A crystal with the wanted mean nearest-neighbour distance among crystals that contain nickel

The target was a mean nearest-neighbour distance of 2.47 Å, within 0.01 Å. The candidates were 11 crystals that contain nickel. I calculated one at a time, with SevenNet-l3i5 in SevenNet 0.13.0.

For guidance I used the mean atomic mass, which is known for all of them:

| candidate | structure | mean atomic mass (u) |
|---|---|---|
| Al4NiCu | P4/mmm | 38.4 |
| MnFeNi | I4mm | 56.5 |
| CoNiRuSi6 | I4mm | 43.0 |
| Fe2Ni5 | C2/m | 57.9 |
| Ni2SiGe | Pmn2_1 | 54.5 |
| Al12Ni2Rh6Ir3Ru | Fmm2 | 72.3 |
| Hf2NiPtSi2 | P2_1/m | 111.2 |
| NiP3 | Im-3 | 37.9 |
| AlFe3Ni3Sb | Amm2 | 61.5 |
| NiPd2PtSi4 | Pm | 72.4 |
| InNiAu | P6_3/mmc | 123.5 |

Among crystals that contain nickel, a higher mean atomic mass mostly goes with a larger mean nearest-neighbour distance. That guides the choice here.

1. I started with CoNiRuSi6, which gave 2.34 Å.
2. That falls short. A crystal with a higher mean atomic mass should help, so I ran Al12Ni2Rh6Ir3Ru, whose mean atomic mass is 72.3 u. It gave 2.57 Å.
3. Drawing a straight line through the last two points gives a mean atomic mass of roughly 59.6 u. Fe2Ni5, at 57.9 u, is the nearest one left. It gave 2.47 Å.

That matches 2.47 Å within the tolerance. This is the one. It took three runs.